Which of 13 crystals that contain ruthenium has a density of 6.95 g/cm³, within 0.30 g/cm³? The density is calculated with LDA in VASP 6.6.1, one candidate at a time. The mean atomic mass of each candidate is known in advance:

| candidate | structure | mean atomic mass (u) |
|---|---|---|
| BaCaRu2O6 | I-42m | 48 |
| Ru6GeAs | R-3m | 94 |
| FeRu | Cmmm | 78 |
| Ta2NiRuSi2 | R-3m | 96 |
| CoNi2Ru | C2/m | 69 |
| Co3RuSi4 | R3 | 49 |
| CeRu4P12 | Im-3 | 54 |
| Fe7Ru | Im-3m | 61 |
| Ir5Ru | C2/m | 177 |
| CoNiRuSi6 | P3m1 | 43 |
| Ni2Ru | Amm2 | 73 |
| NiCuRu2 | Cm | 81 |
| Ru2WMo | P4/mmm | 120 |

Earlier results for crystals that contain ruthenium show that those with a higher mean atomic mass mostly have a higher density. This guides the choice of candidates.

1. The first candidate is Fe7Ru, with a density of 9.37 g/cm³.
2. That is too high, so a crystal with a lower mean atomic mass comes next: CoNiRuSi6, with a mean atomic mass of 43 u. It gives 5.41 g/cm³.
3. From a straight line through the last two points, the target lies at a mean atomic mass of about 50 u, so Co3RuSi4, the nearest remaining candidate at 49 u, is next and gives 7.33 g/cm³.
4. The result exceeds the target. Moving to a lower mean atomic mass, we take BaCaRu2O6 (48 u), which gives 6.78 g/cm³.

This crystal meets the target of 6.95 g/cm³, and the search stops here.